The aim is to identify, among 11 crystals that contain zirconium, a crystal with a mean nearest-neighbour distance within 0.02 Å of 2.73 Å. The mean nearest-neighbour distance is obtained with LAK in VASP 6.6.1 for a single candidate at a time.

As a guide, the table below gives the mean atomic mass, which is known for every candidate:

| candidate | structure | mean atomic mass (u) |
|---|---|---|
| ZrSnPb2O6 | P4/mmm | 72.0 |
| Zr2Ni2Si3Ge | Pm | 57.1 |
| ZrN | WC type | 52.6 |
| ZrHf2SiO8 | P-42m | 50.4 |
| ZrSi | Cmmm | 59.7 |
| Zr5C2N3 | R-3m | 52.2 |
| ZrGeO3 | cubic perovskite | 42.4 |
| ZrS | rock salt | 61.6 |
| Zr6FeS2 | P-62m | 74.1 |
| ZrTiC2 | R-3m | 40.8 |
| Ca2ZrSnO6 | Fm-3m | 38.6 |

Within crystals that contain zirconium, earlier calculations show that a larger mean nearest-neighbour distance mostly accompanies a higher mean atomic mass. Candidates are chosen with this in mind. For Zr5C2N3, the first candidate, the calculation yields 2.32 Å. The value lies below the target. The search therefore turns to ZrSnPb2O6, whose mean atomic mass of 72.0 u is higher, and obtains 2.23 Å. The outcome for ZrSnPb2O6 departs from what the mean atomic mass would suggest, moving away from the target. With this in mind, the search is continued. Since the value is too low, Zr6FeS2 is calculated next, its mean atomic mass (74.1 u) being higher. The result is 2.73 Å. This crystal therefore meets the requirement, and the search ends.